Finding the pressure that sets the density of ZrHf2Cr3N6 (Amm2)

The density of ZrHf2Cr3N6 (Amm2) should come to 9.56 g/cm³, give or take 0.02 g/cm³. We vary the pressure and compute the density with PBEsol in VASP 6.6.1. We can only run the calculations at 0, 4, 8 and 12 GPa.

A first calculation at 0 GPa returns 9.27 g/cm³. The current value is too low, and pressure raises the density. We therefore try 8 GPa and get 9.55 g/cm³. This is within the tolerance, so the search ends.